### Selection of a crystal by band gap from crystals of space group Pm

The search concerns 11 crystals of space group Pm, of which one with a band gap of 2.6 eV (within 0.1 eV) is wanted. Each band gap is calculated separately with HSE06 in the unnamed plane-wave code. Relaxation of the structures had been carried out beforehand with rVV10.

The table below gives the mean atomic mass, which is known beforehand for each candidate.

```
candidate	mean atomic mass (u)
WMoO6	46.97
Pb4TeSeS2	137.44
GePb3Se4	126.26
Sn4TeSeS2	93.19
WMo3O12	41.48
Pb4SO3	113.61
Pb4S3O	117.62
CrMo3O12	33.24
CrMoO6	30.49
Cr3WO12	33.24
Ge4TeSeS2	70.15
```

Earlier results for crystals of space group Pm indicate that a higher mean atomic mass mostly comes with a smaller band gap, and the candidates are chosen with this in mind.

For Pb4TeSeS2, taken first, the band gap is found to be 0.7 eV.

Too low a value is obtained, so the search moves to a lower mean atomic mass. For WMo3O12, with 41.48 u, the result is 2.6 eV.

This crystal is therefore the one sought, and the search is ended.